### Screening crystals that contain aluminium by Debye temperature

Out of 13 crystals that contain aluminium, we want one whose Debye temperature comes to 534.46 K, with a tolerance of 10.00 K. The Debye temperature is computed with PET-OMat-S in UPET, one candidate after another.

From earlier calculations we already know the mean nearest-neighbour distance of every candidate. The values are collected here:

```
candidate    structure  mean nearest-neighbour distance (Å)
Al2PN           Pmc2_1                               2.0384
TaAlNiRu          P4mm                               2.6158
TiAl5Rh         P4/mmm                               2.5923
GaAlAs2          P-4m2                               2.4841
Al4GaInB2P8         Pm                               2.2120
AlCo4Si3Ge4      I-42m                               2.3686
Al10WMo           P321                               2.7571
LaZn2AlAs       P4/nmm                               2.6966
Al2NiCu2Rh3       Fmm2                               2.5750
TiAl2Ag          I-4m2                               2.7859
Al3CdNi12       P4/mmm                               2.5077
Al2FeBiO6           R3                               1.9585
AlCoNiIr          Pmmm                               2.5745
```

Among crystals that contain aluminium, a larger mean nearest-neighbour distance mostly goes with a lower Debye temperature, according to earlier results. That helps us decide which candidate to try.

First we calculate AlCoNiIr and get 370.64 K. We are below the target. The next crystal, Al4GaInB2P8, has a smaller mean nearest-neighbour distance (2.2120 Å) and gives 510.19 K. The value is below the target, so we go to a smaller mean nearest-neighbour distance. Al2PN, with 2.0384 Å, gives 650.49 K. The search stops here with no hit. Judging from the results and the selection rule, the mean nearest-neighbour distance of the wanted crystal should lie between 2.0384 Å and 2.2120 Å, and no candidate left on the list has a mean nearest-neighbour distance in that window. For reference, the nearest value came from Al4GaInB2P8: 510.19 K.